### Screening crystals of space group P4/nmm that contain palladium for a target bulk modulus

The aim is to identify which of 8 crystals of space group P4/nmm that contain palladium has a bulk modulus of 180 GPa, within 4 GPa. The bulk modulus is calculated for one candidate at a time, using PET-OMat-S in UPET 0.3.1.

Earlier calculations provide the volume per atom for every candidate, as summarised in the following table.

| candidate | volume per atom (Å³) |
|---|---|
| SrGa2CdPd | 22.48 |
| NiPd | 13.11 |
| LaPdSb2 | 26.00 |
| NiPd2IrGe2 | 15.02 |
| CoNiPd4 | 13.93 |
| CoPdGe | 13.86 |
| Ag2AuPdSn2 | 20.11 |
| EuPd2Ge2 | 19.65 |

Earlier results for crystals of space group P4/nmm that contain palladium show that those with a larger volume per atom mostly have a lower bulk modulus. This relation is used to guide the choice of candidates.

For CoPdGe, the first crystal considered, the calculation gives 157 GPa.

Being below the target, this result points to a crystal with a smaller volume per atom. NiPd, whose volume per atom is 13.11 Å³, gives 179 GPa.

This crystal is therefore the one sought, and the search ends after two runs.